Which pressure gives TiS2 (R-3m) the lattice parameter a we want?

At which pressure does the lattice parameter a of TiS2 (R-3m) reach 3.346 Å, within 0.003 Å? I answer this with rev-vdW-DF2 calculations in Quantum ESPRESSO. You can choose among 0, 1, 2, 3 and 4 GPa, since these are the settings at which runs can be done.

I start at 0 GPa and get 3.390 Å. The value so far is too high. Since pressure usually shortens the lattice parameters, I know which side to search on, and I try 1 GPa next. It gives 3.374 Å. Drawing a straight line through the last two results, I expect the target near 2.8 GPa. I run the closest available setting, 3 GPa, and get 3.348 Å. The result lies within the tolerance, so I am done after three runs.